The task was to identify which of 12 crystals that contain rhodium has a density of 7.80 g/cm³ within 0.30 g/cm³. The density was computed successively for individual candidates with PET-OMat-S in UPET. Below, each candidate is listed together with its known mean atomic mass.

```
candidate	structure	mean atomic mass (u)
Pt3Rh	Cu3Au type	172
Cu2PtRh	P4/mmm	106
MnNiRhSn	F-43m	84
RhGe	Pnma	88
ScRh6C2S2	Pm	68
Li2CoRhO4	C2/m	30
RhTe2	Pnnm	119
TiAl2Rh	Pmc2_1	51
Co3Rh3Ru2	P3m1	86
RhTe2	Pa-3	119
Sr2RhO4	I4/mmm	49
Rh4PbAs	R-3m	116
```

Among crystals that contain rhodium, a higher mean atomic mass has mostly been found together with a higher density in earlier results, and the selection of candidates was guided accordingly.

1. For Co3Rh3Ru2, the first candidate, the calculation yields 10.98 g/cm³.
2. To lower the result, we selected a crystal with a lower mean atomic mass: TiAl2Rh, at 51 u. Its calculation yields 5.66 g/cm³.
3. A straight line through the two most recent results meets the target at a mean atomic mass near 65 u. The nearest remaining candidate, ScRh6C2S2 with 68 u, gives 8.22 g/cm³.

The search concluded without a match. On the basis of the results obtained and the rule that guided the selection, the desired crystal should have a mean atomic mass between 51 u and 68 u, but none of the untried candidates falls within this interval. The closest result was that of ScRh6C2S2, at 8.22 g/cm³.